The question is which pressure brings the density of ZrO (P-62m) to 7.25 g/cm³, within 0.03 g/cm³. Calculations with r2SCAN in GPAW answer it. Runs are possible only at 0, 5, 10, 15 and 20 GPa.

The search starts at 20 GPa. The result is 7.53 g/cm³. The value so far is too high. It is known that pressure raises the density. This points to 10 GPa. The run there gave 7.26 g/cm³. This is within the tolerance. The search ends.